### Finding the share of Te replaced by Se that gives Te (P3_221) the wanted lattice parameter a

We want to find the share of Te replaced by Se at which Te (P3_221) has a lattice parameter a of 7.0179 Å, give or take 0.0100 Å. To find it, we run PBEsol in VASP. Runs exist for 0, 16.7, 66.7, 83.3 and 100 %. Those are the only settings we can pick from.

We start at 16.7 % and get 7.3849 Å. We're above the target, and from one run we can't see which way to go. The next run, at 0 %, gives 7.4662 Å. Since the step went the wrong way, the next run goes to the other side, at 83.3 %, and gives 7.0437 Å. That went the right way without reaching the target. Going further, to 100 %, gives 6.9792 Å. The search ends without a match. Settings 83.3 % and 100 % are neighbours, and the target of 7.0179 Å lies between their results, but neither result is within the tolerance. The closer of the two is 83.3 %, at 7.0437 Å. Drawing a straight line between the two results, the target would be reached at about 90 %.